**Searching crystals that contain indium for a chosen minimum direct gap**

Which of 13 crystals that contain indium has a minimum direct gap of 2.758 eV, within 0.100 eV? We answer this by calculating the minimum direct gap with r2SCAN in VASP 6.6.1, one candidate after the other. Before these calculations, the structures had been relaxed with PBEsol. The table below lists the mean atomic mass of each candidate, which is already known.

```json
[
  {"candidate": "Ga4InSb3As2 (I-4m2)", "mean atomic mass (u)": 91},
  {"candidate": "Al3In2Sb3As2 (Cm)", "mean atomic mass (u)": 83},
  {"candidate": "AlInSbP (P-4m2)", "mean atomic mass (u)": 74},
  {"candidate": "AlIn4As5 (R3m)", "mean atomic mass (u)": 86},
  {"candidate": "AgInTe2 (I-42d)", "mean atomic mass (u)": 119},
  {"candidate": "In3Sb2P (Imm2)", "mean atomic mass (u)": 103},
  {"candidate": "LiTi2InO6 (R3)", "mean atomic mass (u)": 31},
  {"candidate": "Sr2TaInO6 (Fm-3m)", "mean atomic mass (u)": 57},
  {"candidate": "YGaIn2N4 (I4/mmm)", "mean atomic mass (u)": 56},
  {"candidate": "NbInPb2O6 (Amm2)", "mean atomic mass (u)": 72},
  {"candidate": "AlIn2Sb2As (I-4m2)", "mean atomic mass (u)": 96},
  {"candidate": "CrIn2O6 (P-31m)", "mean atomic mass (u)": 42},
  {"candidate": "ScGa2InN4 (R-3m)", "mean atomic mass (u)": 44}
]
```

Earlier results for crystals that contain indium show that those with a higher mean atomic mass mostly have a smaller minimum direct gap. This guides which candidate to try next.

The search begins with AlIn2Sb2As, whose minimum direct gap is 0.515 eV. Since the value is too low, we pick Sr2TaInO6, whose mean atomic mass is lower at 57 u. The calculation gives 4.936 eV. The linear estimate from the last two results is a mean atomic mass of about 76 u. We take AlInSbP, the nearest candidate left with 74 u, and obtain 0.550 eV. A linear estimate based on the last two results points to a mean atomic mass of about 65 u. The nearest candidate still available is NbInPb2O6, with 72 u. It gives 3.366 eV. For a target of 2.758 eV, the results so far and the search rule place the required mean atomic mass between 72 u and 74 u. None of the candidates not yet tried has a mean atomic mass in that window, so the search ends without a match after four runs. The best result was 3.366 eV, found for NbInPb2O6.